Target for AuPd (R-3m): volume per atom of 16.802 Å³, tolerance 0.020 Å³. The setting varied is biaxial strain in the (10-10) plane. Calculations use PBE in SIESTA. Only 0, +0.75, +1.5 and +2.25 % are open for calculation.

Run 1: 0 %, result 16.660 Å³. As stretching a crystal usually gives it more volume, a value that is too low calls for a step toward +1.5 %. That run gives 16.873 Å³.

A straight line through the last two runs reaches the target near +1.00 %. Nearest available setting +0.75 % gives 16.762 Å³. Result of the search: no setting fits. The neighbours +0.75 % and +1.5 % bracket 16.802 Å³, but both lie outside the tolerance. Closest is +0.75 % with 16.762 Å³. A straight line through both results crosses 16.802 Å³ at roughly +1.02 %.

Runs so far, in the order they were carried out:

```
strain (%)  volume per atom (Å³)
0                         16.660
1.5                       16.873
0.75                      16.762
```